The goal is a crystal with a minimum direct gap of 2.45 eV, within 0.20 eV. The candidates are 17 crystals that contain nitrogen. We compute them one after another with HSEsol in the unnamed plane-wave code. Before computing these properties, we relaxed each structure with PBEsol.

The table below lists the known mean atomic mass of each candidate.

| candidate | structure | mean atomic mass (u) |
|---|---|---|
| ScGaN2 | P3m1 | 35.7 |
| ScGa2BN4 | Cm | 31.4 |
| Sc3Al2InN6 | Cm | 32.3 |
| BeCuN | P2_1/c | 28.9 |
| CaSbCN | R3m | 47.0 |
| Si3N4 | Fd-3m | 20.0 |
| InB2N3 | P3m1 | 29.7 |
| MgSnN2 | P3m1 | 42.8 |
| AlIn3N4 | P3m1 | 53.4 |
| Sc4InN5 | C2/m | 36.5 |
| SiGe5N8 | Pm | 35.9 |
| Sc2Ga2SbN5 | I-4m2 | 42.1 |
| ScInN2 | R-3m | 46.9 |
| Ag5S4NCl2 | Amm2 | 62.7 |
| Si3N4 | P6_3/m | 20.0 |
| Al2GaN3 | P3m1 | 27.6 |
| Ga3AlN4 | P3m1 | 36.5 |

The choice of candidates follows a trend in earlier results for crystals that contain nitrogen. There, a higher mean atomic mass mostly comes with a smaller minimum direct gap.

1. We start with SiGe5N8, which gives 3.98 eV.
2. This exceeds the target. The next candidate has a higher mean atomic mass. We choose CaSbCN, with 47.0 u, which yields 1.25 eV.
3. A straight line through the last two results puts the target at a mean atomic mass of about 42.1 u. Among the remaining candidates, Sc2Ga2SbN5 comes nearest, at 42.1 u. It gives 1.21 eV.
4. Sc2Ga2SbN5 departs from the expected trend. Its result lies further from the target. Other factors besides the mean atomic mass must matter. Since the value is below the target, we try Sc4InN5, with a lower mean atomic mass of 36.5 u. This gives 2.33 eV.

This lies within the tolerance, so this crystal is the one looked for.